This search looks for an elastic constant C11 of 165.3 GPa, within 10.0 GPa, among 11 crystals that contain silicon, calculating one candidate at a time with PBE in CP2K.

Earlier calculations provide these mean nearest-neighbour distances for the candidates:

```
candidate              mean nearest-neighbour distance (Å)
NbPtSi (half-Heusler)                                2.606
SiPb3 (R3m)                                          2.816
SiGe (P-3m1)                                         2.420
SiC (wurtzite)                                       1.891
SiSn (P-3m1)                                         2.582
Si3Ge (P-4m2)                                        2.386
SiGe3 (P-4m2)                                        2.452
TiSi3Ge4 (P-43m)                                     2.461
MnAlCoSi (F-43m)                                     2.434
NbSiC2 (P-4m2)                                       1.972
Si5Sn (P3m1)                                         2.401
```

For crystals that contain silicon, earlier results show mean nearest-neighbour distance and elastic constant C11 mostly moving in opposite directions. A larger mean nearest-neighbour distance therefore points to a lower elastic constant C11.

The first run, on TiSi3Ge4, yields 92.2 GPa. Since the result lies below the target, Si3Ge comes next, with a smaller mean nearest-neighbour distance of 2.386 Å. Its value is 168.6 GPa. This crystal fits the target, and no further candidates are needed.